At which biaxial strain in the (11-20) plane does the volume per atom of LiAlO2 (R-3m) come to 7.88 Å³, within 0.01 Å³? We settle this by calculations with PET-MAD-S 1.6 in UPET. Calculations are available only at the following settings: -0.5, 0, +0.5 and +1 %.

At 0 %, the first run gives 7.95 Å³.

With the result too high, we can rely on a simple physical fact: stretching a crystal usually gives it more volume. The setting that this suggests next is -0.5 %, and it gives 7.88 Å³. With that, the target is met within the tolerance, and the search ends.